The minimum optical phonon frequency of 12 crystals of space group Cm is calculated one by one with MACE-MPA-0 (MACE) until one reaches 129 cm⁻¹ within 4 cm⁻¹. Known values of bulk modulus from previous calculations, per candidate:

| candidate | bulk modulus (GPa) |
|---|---|
| ZnHgSe2 | 46.80 |
| Zn4B3SbO10 | 61.57 |
| Co2NiCu | 187.56 |
| Al2Cd3SnO8 | 141.39 |
| Co5Ir3Si8 | 177.80 |
| La2SiGeO7 | 103.94 |
| B6Sb5As | 118.20 |
| Pt4Se3S5 | 55.80 |
| MgGeO3 | 108.43 |
| Al4GaSb5 | 52.81 |
| AlGaInN3 | 161.03 |
| Al3In2As4N | 74.16 |

The choice of candidates relies on earlier results for crystals of space group Cm, in which a higher bulk modulus has mostly come with a higher minimum optical phonon frequency.

1. First candidate: La2SiGeO7. Minimum optical phonon frequency: 57 cm⁻¹.
2. Below target, so higher bulk modulus next: Co2NiCu, bulk modulus 187.56 GPa, gives 127 cm⁻¹.

Accepted as the crystal looked for. Total: two runs.